# A wanted transverse strain for W2MoSi3Ge3 (Cm): finding the right strain along [001] under uniaxial stress

Here it is shown how the strain along [001] under uniaxial stress can be found at which the transverse strain of W2MoSi3Ge3 (Cm) equals −0.22 % to within 0.02 %. Each run is a calculation with PBE in CP2K 2026.2. Calculations can be run only at the following settings: -1.5, -0.75, +0.75 and +1.5 %.

A value of 0.11 % is found in the first run, which is made at −0.75 %.

The result obtained so far is too high. This can be corrected by using the fact that a crystal that is stretched in one direction usually shrinks across it. On that basis +0.75 % is chosen, giving −0.11 %.

By a linear estimate through the last two points, about +1.50 % would be needed. The run is therefore made at +1.5 %, the nearest available setting, and gives −0.21 %.

The target is therefore met within the tolerance, and the search ends here after three runs.

A complete list of the runs, in the order in which they were made, is given below.

| strain (%) | transverse strain (%) |
|---|---|
| −0.75 | 0.11 |
| 0.75 | −0.11 |
| 1.5 | −0.21 |